Here we look for a crystal with a minimum direct gap of 1.6 eV, within 0.1 eV, among 12 films with (010) faces that contain nitrogen. One candidate at a time is calculated with PBEsol using Quantum ESPRESSO 7.5. Here is the mean nearest-neighbour distance of every candidate, taken from earlier calculations:

```
candidate      crystal structure    film  mean nearest-neighbour distance (Å)
SrSiN2(010)               P2_1/c  10.9 Å                               1.9067
ScAl5N6(010)                C2/m  13.2 Å                               1.9787
Ti2N2O(010)               Cmc2_1   9.0 Å                               1.8101
AlGaInN3(010)                 Cm   6.5 Å                               1.8906
B4PN3(010)                    Cm   4.1 Å                               1.5410
Sc3AlN4(010)              P2_1/m   7.7 Å                               2.0414
Sc3InN4(010)                C2/m   6.4 Å                               2.0764
GaPN2O(010)                   Cm  13.2 Å                               1.6419
Al3InN4(010)                  Cm   8.0 Å                               1.8801
Ga3InN4(010)                  Cm   4.9 Å                               1.9075
CaLiN(010)                  Pnma   7.3 Å                               2.0556
Al2GaN3(010)                Imm2   9.4 Å                               1.8589
```

Among films with (010) faces that contain nitrogen, those with a larger mean nearest-neighbour distance have mostly shown a smaller minimum direct gap in earlier results. That rule guides the choice here.

The first candidate is ScAl5N6(010), and its minimum direct gap comes out as 0.9 eV. That falls short, so the next candidate is Ti2N2O(010), with a smaller mean nearest-neighbour distance of 1.8101 Å. Its result is 2.1 eV. Using a straight line through the two latest results, the estimate is a mean nearest-neighbour distance of about 1.8803 Å. Of the candidates left, Al3InN4(010) (1.8801 Å) is closest, and its result is 1.6 eV. This crystal matches the target, which ends the search after three runs.